Out of 13 crystals of four elements, which one comes to an effective electron mass of 0.39 mₑ, within 0.03 mₑ? We check the candidates one after another with PBEsol in the unnamed plane-wave code.

The table below collects the band gap of each candidate, taken from earlier calculations.

| candidate | structure | band gap (eV) |
|---|---|---|
| BaAlGaO4 | P6_3 | 3.563 |
| Sr2Ca2As2O | Imm2 | 0.999 |
| Ga2Cu2Te3S | C2 | 0.406 |
| Sr2ZrHfO6 | P4/mbm | 3.879 |
| Li2CuPS4 | I-4 | 2.059 |
| Cs3KTl4O4 | P1 | 1.335 |
| ZnCdHgS3 | Imm2 | 0.600 |
| LaAl2BiO6 | P-3m1 | 2.132 |
| LiAuRe2O8 | I-4 | 1.185 |
| Zn6Te3Se2S | P3m1 | 0.425 |
| Bi2SeCl2O | P-4m2 | 0.775 |
| Al2GaInO6 | P-6m2 | 1.977 |
| Th4SeS3O4 | I4mm | 0.818 |

Previous results give us a rule of thumb for crystals of four elements. When their band gap is larger, their effective electron mass is mostly larger too, and this guides the choice.

We start with Bi2SeCl2O, which comes out at 0.28 mₑ.

The result is below the target, so we turn to a crystal with a larger band gap, namely Sr2Ca2As2O (0.999 eV), which gives 0.25 mₑ.

With Sr2Ca2As2O, the value moved away from the target rather than toward it. The band gap is a guide, not the whole answer, so we carry on. Since the value falls short, we look for a larger band gap and choose Cs3KTl4O4, with 1.335 eV. Its result is 0.41 mₑ.

This is the crystal we were looking for.